The volume per atom should be 12.0 Å³, within 0.2 Å³. Candidates: 9 crystals of space group P-6, calculated in turn with PBE+U in VASP 6.6.1. Already available for all candidates is the mean atomic mass:

| candidate | mean atomic mass (u) |
|---|---|
| Eu2Ni12As4P3 | 67 |
| NdGdNi12P7 | 58 |
| Eu7BrClF12 | 67 |
| Eu2Fe12As4P3 | 65 |
| Eu2Co3Ni9As7 | 73 |
| Gd2Co12P7 | 59 |
| Gd2Mn12As7 | 71 |
| SrInCoO4 | 46 |
| Eu2Ag12As7 | 101 |

Earlier results for crystals of space group P-6 show that those with a higher mean atomic mass mostly have a larger volume per atom. This guides the choice of the next candidate.

The search starts at Gd2Mn12As7, which gives a volume per atom of 14.8 Å³. Above target. Next is Gd2Co12P7, with a lower mean atomic mass of 59 u: 12.1 Å³. This crystal is the one that was looked for, and the search ends.